### Searching among crystals that contain copper for a given basal-plane lattice thermal conductivity at 300 K

Among 8 crystals that contain copper, one with a basal-plane lattice thermal conductivity at 300 K of 5.57 W/(m K), within 0.40 W/(m K), is sought. Candidates are calculated one at a time with PET-OMAD-S in UPET 0.3.1.

For each candidate, the Debye temperature is known from earlier calculations:

```
candidate           elastic Debye temperature (K)
AlCuO2 (P6_3/mmc)                          599.26
CuInS2 (P-4m2)                             268.61
In2CuAsTe2 (I-4m2)                         200.12
InCuSe2 (I-42d)                            215.27
Cu3SbTe4 (I-42m)                           184.21
In2CuAsS2 (I-4m2)                          247.66
Zn2AlCuS4 (I-42m)                          370.54
InCuSe2 (P3m1)                             207.26
```

In earlier results for crystals that contain copper, Debye temperature and basal-plane lattice thermal conductivity at 300 K mostly rise together, a higher Debye temperature coming with a higher basal-plane lattice thermal conductivity at 300 K. The next candidate is chosen accordingly. For Zn2AlCuS4, the first candidate, the basal-plane lattice thermal conductivity at 300 K is 14.28 W/(m K). This is above the target. A candidate with a lower Debye temperature should help, and CuInS2 has one, at 268.61 K. Its result is 9.59 W/(m K). The value is too high, so InCuSe2 (I-42d) is tried next for its lower Debye temperature of 215.27 K. It gives 5.58 W/(m K). Being close enough to 5.57 W/(m K), this crystal ends the search.